The task is to find the strain along [100] under uniaxial stress at which the transverse strain of Ag2Pt3Ru5 (Cmmm) reaches 0.788 %, within 0.100 %, using PBE calculations in the unnamed code. The available settings were limited to -3, -1.5, +1.5 and +3 %.

A first run is made at +3 % and gives −0.985 %. The value so far is too low. Since a crystal that is stretched in one direction usually shrinks across it, the next setting is −1.5 %, which gives 0.551 %. The last step went the right way but not far enough, so the next run is at −3 %, further on. It gives 1.150 %. No available setting reaches the target of 0.788 % within the tolerance. It lies between the results for the neighbouring settings −3 % and −1.5 %, but neither comes close enough. The closest is −1.5 %, with 0.551 %, and a straight line between the two results reaches 0.788 % at about −2.1 %.